The question is which of 10 crystals that contain gallium has a mean nearest-neighbour distance of 2.4302 Å, within 0.0300 Å. I calculated the mean nearest-neighbour distance for one candidate at a time, with r2SCAN in the unnamed plane-wave code. For all candidates, the mean atomic mass is known beforehand:

| candidate | structure | mean atomic mass (u) |
|---|---|---|
| AlGaIr2 | P4/mmm | 120 |
| Ga2InN3 | P3m1 | 49 |
| Ga2O3 | C2/m | 37 |
| Ga2In4Sb5As | P3m1 | 107 |
| GaIn3Te2S4 | Cm | 80 |
| Al2GaP3 | Imm2 | 36 |
| Al3Ga3Sb2As4 | Cm | 69 |
| Ga3In2As2P3 | R3m | 68 |
| Ga3InN4 | P-43m | 48 |
| Al3GaInN5 | R3m | 34 |

Earlier results for crystals that contain gallium show that those with a higher mean atomic mass mostly have a larger mean nearest-neighbour distance. I used that to choose among the candidates.

Ga3InN4 came first. Its mean nearest-neighbour distance is 1.9851 Å. Too low, so I picked GaIn3Te2S4, whose mean atomic mass is higher at 80 u. Its result is 2.4518 Å. So this is the crystal that meets 2.4302 Å.